Candidate films with (010) faces for a prescribed ionisation energy

Among 11 films with (010) faces, the aim is to find one with an ionisation energy of 6.43 eV, within 0.09 eV. The ionisation energy is calculated with LAK in VASP 6.6.1, one candidate at a time. The crystal structures were relaxed beforehand with PBEsol.

For each candidate, earlier calculations provide the band gap. They are summarised below.

```
candidate         crystal structure                    film  band gap (eV)
Ga3In2As3P2(010)               Imm2                   8.1 Å          1.258
Nb2O5(010)                     Pmmn                  19.3 Å          1.566
ZnGeN2(010)                  Pna2_1                   6.4 Å          2.054
SnPb4Se5(010)                  R-3m                   4.3 Å          1.571
Si5Sn(010)                     Imm2         5.9 Å, H-capped          1.600
Sr2ICl3(010)                      –  13 Å, I at the surface          4.207
HfO2(010)                    P2_1/c                  10.3 Å          2.022
Zn3HgS4(010)                     Cm                   3.9 Å          2.997
Ge2Sb2Te5(010)                   Cm                   6.0 Å          0.399
MgZn2CdTe4(010)                  Cm                  11.0 Å          2.358
Si2GeN4(010)                 P2_1/m                   7.4 Å          1.495
```

Earlier results for films with (010) faces show that a larger band gap mostly goes with a higher ionisation energy. This trend guides the choice of candidates.

For the first candidate, Sr2ICl3(010), the ionisation energy is 6.94 eV. The value exceeds the target, so the search moves to a smaller band gap. The next candidate, MgZn2CdTe4(010), has 2.358 eV. It yields 5.54 eV. The value falls short of the target, so the search moves to a larger band gap. The next candidate, Zn3HgS4(010), has 2.997 eV. It yields 6.44 eV. It meets the target of 6.43 eV within the tolerance. The search ends after three runs.